Biaxial strain in the (001) plane needed for SiGe2SnO8 (P-1) to reach a target volume per atom

The task was to find the biaxial strain in the (001) plane at which the volume per atom of SiGe2SnO8 (P-1) reached 9.853 Å³, within 0.020 Å³. This was determined with rigid-ion Morse calculations in LAMMPS. No runs could be made outside the settings -1, 0, +1 and +2 %.

At 0 %, the initial run yielded 9.726 Å³. The last result was too low. The next setting, +1 %, was chosen on the side indicated by the fact that stretching a crystal usually gives it more volume. It gave 9.843 Å³. This satisfied the target value, 9.853 Å³, within the tolerance. The search was stopped after two runs.